**Finding the share of S replaced by Se that gives CaS (rock salt) a chosen mean nearest-neighbour distance**

At which share of S replaced by Se does the mean nearest-neighbour distance of CaS (rock salt) reach 2.836 Å, within 0.006 Å? Calculations with PET-MAD-S 1.6+D3(BJ) in UPET answer this. Calculations are available only at 0, 25, 50, 75 and 100 %.

The first run, at 50 %, gives 2.893 Å.
A second run is needed to find the direction, as the value is too high. At 0 % it gives 2.835 Å.
The search therefore ends, since the result is within the tolerance.